**Which of the crystals that contain molybdenum has the required volume per atom**

Among 15 crystals that contain molybdenum, we seek one whose volume per atom is 10.3 Å³, to within 0.3 Å³. Each candidate is calculated in turn with r2SCAN, using the unnamed plane-wave code.

Each candidate's mean atomic mass is known already, and the table below lists it.

```
candidate	mean atomic mass (u)
VMoSi4 (Cmmm)	43.21
TaVMoO8 (P1)	41.44
TiMoGe (P3m1)	72.15
HfMoN2 (P-3m1)	75.61
WMo (P2_1/m)	139.90
Al3Mo5 (I4/mcm)	70.09
Co5RhMo2 (Amm2)	73.68
VMo3N4 (P-3m1)	49.35
WMoC (I4_1md)	97.27
AlRu2Mo3 (P4/mmm)	86.16
Mo2SiGe (Cmmm)	73.15
Ti3MoC4 (I4/mmm)	35.95
TiV2MoN4 (P3m1)	37.72
NbMo2CN2 (P3m1)	54.14
MoAs (NiAs type)	85.44
```

Earlier results for crystals that contain molybdenum show that those with a higher mean atomic mass mostly have a larger volume per atom as well. This guides the choice of the next candidate.

Starting with VMo3N4, we obtain 9.7 Å³. The value lies below the target, which points to a crystal with a higher mean atomic mass. For NbMo2CN2, with 54.14 u, the result is 10.5 Å³. This meets the requirement, and the search is complete after two runs.